Which strain along [110] under uniaxial stress gives LaAlO3 (cubic perovskite) the wanted volume per atom

This exercise finds the strain along [110] under uniaxial stress giving LaAlO3 (cubic perovskite) a volume per atom of 11.00 Å³, within 0.02 Å³. All runs are CHGNet 0.3.0+D3(BJ) calculations in the chgnet package. The choice of settings is limited to -3, -1.5, 0, +1.5 and +3 %.

The search begins at −3 %, with a result of 10.66 Å³.

So far the result is too low. We know that stretching a crystal usually gives it more volume. This points to −1.5 % as the next setting, which gives 10.74 Å³.

A straight line through the last two points hits the target at about +3.4 %. At +3 %, the closest available, we obtain 10.99 Å³.

This falls within the tolerance. The search is complete after three runs.